## Identifying crystals that contain tin with a target minimum direct gap

Using GPAW at the LDA level, we calculate the minimum direct gap of 11 crystals that contain tin one at a time until a value of 1.52 eV, within 0.08 eV, is found. Structural relaxation was carried out beforehand at the rev-vdW-DF2 level.

The mean atomic mass, already known for every candidate, is listed below.

| candidate | mean atomic mass (u) |
|---|---|
| ZnSn2O3 (P4mm) | 58 |
| ZnSn2F6 (Immm) | 46 |
| Ge3SnTe2Se2 (Pm) | 94 |
| GeSnTe2 (P2_1/m) | 112 |
| SnBr2 (CdI2 type) | 93 |
| ZnSn3O4 (Cm) | 61 |
| SnPb3Te2Se2 (Pm) | 144 |
| SnPb3O4 (Pm) | 101 |
| SnBr2 (Pnma) | 93 |
| ZrSnS4 (P-3m1) | 56 |
| CdGeSn2O4 (Cm) | 61 |

Previous results for crystals that contain tin reveal an inverse correlation: those with a higher mean atomic mass mostly exhibit a smaller minimum direct gap. This informs the order of evaluation. SnBr2 (CdI2 type) is calculated first and gives 1.79 eV. The result is above the target, so SnPb3O4, with a higher mean atomic mass of 101 u, is calculated next and gives 1.58 eV. The target is reproduced within the tolerance, and this crystal is accordingly selected.